The question is which volume per atom gives NaCl (CsCl type) a pressure of −4.2 GPa, allowing 0.2 GPa. It is settled by LDA calculations in VASP. The data cover the settings 11.697, 17.887, 19.359, 20.189, 20.703, 20.803, 21.048, 21.907 and 22.766 Å³ and no others.

The first run, at 20.703 Å³, gives −2.3 GPa. The value so far is too high. Since a smaller volume means a higher pressure, the next setting is 20.803 Å³, on the side this points to. It gives −2.5 GPa. A straight line through the last two runs reaches the target at about 21.65 Å³. The nearest available setting is 21.907 Å³, which gives −3.5 GPa. The last two runs, joined by a straight line, point to roughly 22.68 Å³. 22.766 Å³ is the closest setting available and yields −4.1 GPa. The search is complete after four runs, since the result lies within the tolerance.